To find the biaxial strain in the (001) plane giving YSc4In3N8 (Pm) a volume per atom of 12.15 Å³ (tolerance 0.04 Å³), a series of MACE-MPA-0 calculations was carried out in MACE. Calculations are available only at -2, -1, 0, +1 and +2 %.

A first run at 0 % yields 12.44 Å³. At this stage the result is too high. It is known that stretching a crystal usually gives it more volume, so the search moved to -2 %, which gave 12.07 Å³. Between -2 % and 0 % the value must pass the target. At -1 %, in between, the result is 12.25 Å³. Neither -2 % nor -1 % gives a result within the tolerance, although the target, 12.15 Å³, lies between them. The closer of the pair is -2 %, at 12.07 Å³. Interpolating linearly between them gives an estimate of about -1.6 %.

Below is the full set of runs, listed in the order performed.

```
strain (%)  volume per atom (Å³)
0                          12.44
-2                         12.07
-1                         12.25
```